The goal is the share of Te replaced by S that brings the lattice parameter b of GeTe (single layer) to 5.866 Å, with a tolerance of 0.020 Å. The runs use LDA in CP2K 2026.2. We can run calculations only at 0, 16.7, 50, 83.3 and 100 %.

The search begins at 100 %, with a result of 5.482 Å. Because the first run already sits at an extreme setting and its value is too low, the search can only move in one direction. The next run takes 83.3 % and yields 5.560 Å.

A linear estimate from the last two runs puts the target near 18 %. We run at 16.7 %, the closest available setting, and obtain 5.859 Å. This lies within the tolerance of the target, so the search ends here.

All runs described above appear in the table below, in the order in which they ran.

```json
[
  {"share replaced (%)": 100, "b (Å)": 5.482},
  {"share replaced (%)": 83.3, "b (Å)": 5.560},
  {"share replaced (%)": 16.7, "b (Å)": 5.859}
]
```